## Tuning the maximum zone-centre phonon frequency without LO shift of ScAlMgO4 (R3m) by biaxial strain in the (0001) plane

Which biaxial strain in the (0001) plane gives ScAlMgO4 (R3m) a maximum zone-centre phonon frequency without LO shift of 704.81 cm⁻¹, within 0.60 cm⁻¹? Runs with PBE in VASP settle it. Calculations can be done at 0, +0.5, +1 and +1.5 % and at no other setting.

First run: 0 %, result 701.08 cm⁻¹.

Starting at the extreme setting left a value that is too low. Every remaining setting lies on one side. The next run uses +0.5 % and gives 703.60 cm⁻¹.

The direction holds, so the next run continues to +1 %. It gives 706.35 cm⁻¹.

The search ends without a match. The target of 704.81 cm⁻¹ falls between the results for +0.5 % and +1 %, which are adjacent settings, and both miss the tolerance. +0.5 % comes closest at 703.60 cm⁻¹. Linear interpolation puts the target near +0.72 %.